Calculations with PBEsol in VASP are run on one candidate at a time to find which of 13 crystals of space group I-4 has a minimum direct gap of 2.295 eV, within 0.100 eV.

The table below shows the mean nearest-neighbour distance of every candidate, as known from earlier calculations.

```
candidate   mean nearest-neighbour distance (Å)
AlCuSn2P4                                 2.344
HfZn4SiO8                                 1.833
SrCaGaSbO6                                2.081
KLi3H8N4                                  1.336
GaInAg2Te4                                2.688
MgAg2SiO4                                 1.860
InPS4                                     2.124
ZnGa2Te4                                  2.635
ZrSi5N8                                   1.759
MgAg2SiS4                                 2.270
Zr2GeSnO8                                 1.929
Li3TlH8N4                                 1.337
YScGa2N4                                  2.019
```

Earlier results for crystals of space group I-4 show that those with a larger mean nearest-neighbour distance mostly have a smaller minimum direct gap, and this guided the choice of candidates. For MgAg2SiO4, the first crystal tried, the result is 0.942 eV. The result is too low. A crystal with a smaller mean nearest-neighbour distance is chosen next, namely KLi3H8N4, with 1.336 Å, and the calculation gives 2.352 eV. This crystal is the one that was looked for, and the search stopped here.